Picking one of the crystals that contain palladium by its longitudinal speed of sound

Among 13 crystals that contain palladium, I looked for one with a longitudinal speed of sound of 3.645 km/s to within 0.070 km/s. The calculations were done with PET-OMat-S in UPET, one candidate at a time. Here are the candidates with their mean atomic masses, which are known in advance:

| candidate | mean atomic mass (u) |
|---|---|
| NiPd (WC type) | 82.56 |
| MnFePd2 (P4/mmm) | 80.91 |
| Hg2Pd (P4/mmm) | 169.20 |
| Ni3Pd (P6_3/mmc) | 70.62 |
| MnFe3Ni2Pd2 (P4mm) | 69.09 |
| Ti2TaNi2PdGe3 (Amm2) | 79.82 |
| MnFe3Pd4 (I4/mmm) | 81.02 |
| Pd3Pt (Cu3Au type) | 128.59 |
| Co3NiPd2O6 (C2/m) | 45.36 |
| ScInPd2 (Heusler) | 93.15 |
| CoCuPdSn (Pmm2) | 86.90 |
| FeCoPd (Imm2) | 73.73 |
| Fe2CoPd (P-6m2) | 69.26 |

What helps here is that, for crystals that contain palladium, earlier results show a higher mean atomic mass mostly going with a lower longitudinal speed of sound. I picked candidates on that basis.

1. I started with Fe2CoPd, which gave 4.372 km/s.
2. Too high, so the search moved to a higher mean atomic mass. The next candidate, ScInPd2 with 93.15 u, gave 4.310 km/s.
3. The value is too high, so the next choice was Pd3Pt, whose mean atomic mass is higher at 128.59 u. It came out at 4.158 km/s.
4. Since the result is above the target, I moved to a higher mean atomic mass and took Hg2Pd (169.20 u), which gave 2.716 km/s.

To answer your question: we did not find a match. The rule guiding the search, together with what we have computed, puts the mean atomic mass of the wanted crystal somewhere from 128.59 u to 169.20 u. None of the candidates we have not yet tried lies in that window. The nearest result was that of Pd3Pt, with 4.158 km/s.